## IrO2 (rutile): adjusting pressure to reach a wanted product of resistivity and mean free path

At what pressure does the product of resistivity and mean free path of IrO2 (rutile) come to 11.730 ×10⁻¹⁶ Ω m², within 0.007 ×10⁻¹⁶ Ω m²? Calculations with PBEsol in the unnamed plane-wave code will settle this. We should keep in mind that runs can only be made at the following settings: 0, 1.5, 3 and 4.5 GPa.

We begin at 0 GPa and obtain 11.825 ×10⁻¹⁶ Ω m². With the first run at one end of the range and its value too high, there is only one direction left to search. 1.5 GPa comes next and yields 11.773 ×10⁻¹⁶ Ω m².

A straight line through the last two runs reaches the target at about 2.7 GPa. The nearest available setting is 3 GPa, and it gives 11.730 ×10⁻¹⁶ Ω m². That lies within the tolerance of the target, so the search ends here.